Finding the pressure that gives Si2Ge2Sn (R3m) the wanted lattice parameter c

The task is to find out at which pressure the lattice parameter c of Si2Ge2Sn (R3m) equals 49.561 Å, within 0.040 Å, using calculations with PBE in the unnamed code. Only the settings 0, 1, 2 and 4 GPa can be used for the runs, so we have to pick from this list.

We start at 0 GPa and get 50.433 Å.

The value so far is too high. Since pressure usually shortens the lattice parameters, the next run uses 1 GPa, and it gives 50.192 Å.

A linear estimate based on the last two runs points to about 3.6 GPa. At 4 GPa, the nearest available setting, the result is 49.534 Å.

Good, that lies within the tolerance of the target value. The search ends here.